The task is to find the biaxial strain in the (001) plane at which NbV2In (Ama2) has an in-plane stress of −2.9 GPa. A result within 0.3 GPa counts. We use PET-OMat-S in UPET. The answer must come from the settings we can actually run. Those are -1.5, -0.75, +0.75 and +1.5 %, and only those.

We start at +0.75 %. The result is 1.2 GPa.

Physics tells us that more stretching needs more tensile stress. The value is too high, so we step to −0.75 %. The result is −1.5 GPa.

Draw a straight line through the last two runs. It reaches the target at about −1.53 %. The nearest available setting is −1.5 %. It gives −3.0 GPa.

That is within the tolerance, so the search ends.

For reference, the next table repeats each run from the text above, in the sequence in which the runs were carried out.

```
strain (%)  in-plane stress (GPa)
0.75                          1.2
−0.75                        −1.5
−1.5                         −3.0
```